Calculations with PBEsol+D3(BJ) in SIESTA were run one candidate at a time to find which of 10 crystals that contain chlorine had a volume per atom of 29.47 Å³, within 0.50 Å³.

The following table lists the mean atomic mass, already known for each candidate.

\begin{tabular}{lr}
\hline
candidate & mean atomic mass (u) \\
\hline
Mg2BrCl3 (P-6m2) & 39.1 \\
KClO3 (P2\_1/m) & 24.5 \\
ZnCdCl4 (C2/m) & 53.3 \\
Cs2LiBiCl6 (P4/mmm) & 69.4 \\
NaCl (rock salt) & 29.2 \\
Na2La2NCl5 (I4/mmm) & 51.5 \\
CuCl (rock salt) & 49.5 \\
Na4Br3Cl (Pm-3m) & 45.9 \\
Cs2NaLaCl6 (Fm-3m) & 64.0 \\
Zn6P3Br2Cl (P31m) & 56.7 \\
\hline
\end{tabular}

Among crystals that contain chlorine, earlier results indicated that the volume per atom was mostly larger where the mean atomic mass was higher. The search was guided by this.

First, Zn6P3Br2Cl was calculated, giving a volume per atom of 22.06 Å³. The value fell short of the target, so the search turned to a crystal with a higher mean atomic mass, Cs2LiBiCl6 at 69.4 u. The result was 29.50 Å³. That result matched 29.47 Å³ within the tolerance, so the search stopped after two runs.